Question: at which biaxial strain in the (001) plane does the density of Au4SnPbP4 (Amm2) reach 9.600 g/cm³, within 0.020 g/cm³? Answered with PBE calculations in the unnamed plane-wave code. Only the settings -2.25, -1.5, -0.75 and 0 % are open for runs.

Starting at -2.25 %, the result is 9.932 g/cm³. The value so far is too high. Since stretching a crystal usually lowers its density, the next setting is -0.75 %, which gives 9.720 g/cm³.

A straight line through the last two runs reaches the target at about +0.10 %. Nearest available setting: 0 %, giving 9.614 g/cm³. That lies close enough to the target of 9.600 g/cm³, and the search stops here after three runs.